**A search among crystals with the rutile structure that contain oxygen for a given band gap**

The question here is which of 10 crystals with the rutile structure that contain oxygen has a band gap of 2.4 eV, within 0.2 eV, where the band gap is calculated with HSE06 in the unnamed plane-wave code one candidate at a time. Structure relaxation was done separately with PBE before the calculations shown here.

Below, each candidate is shown with its mean atomic mass, known beforehand.

\begin{tabular}{lr}
\hline
candidate & mean atomic mass (u) \\
\hline
GeO2 & 34.9 \\
SiO2 & 20.0 \\
TaO2 & 71.0 \\
WO2 & 71.9 \\
RuO2 & 44.4 \\
HfO2 & 70.2 \\
NbO2 & 41.6 \\
SnO2 & 50.2 \\
TiO2 & 26.6 \\
IrO2 & 74.7 \\
\hline
\end{tabular}

The choice is guided by a pattern seen in earlier results for crystals with the rutile structure that contain oxygen: a higher mean atomic mass mostly comes with a smaller band gap.

The search begins with WO2, at 0.0 eV. Below target. A candidate with a lower mean atomic mass is taken: SnO2, mean atomic mass = 50.2 u, giving 2.4 eV. Since the result agrees with the target value, 2.4 eV, within the tolerance, this is the crystal we wanted.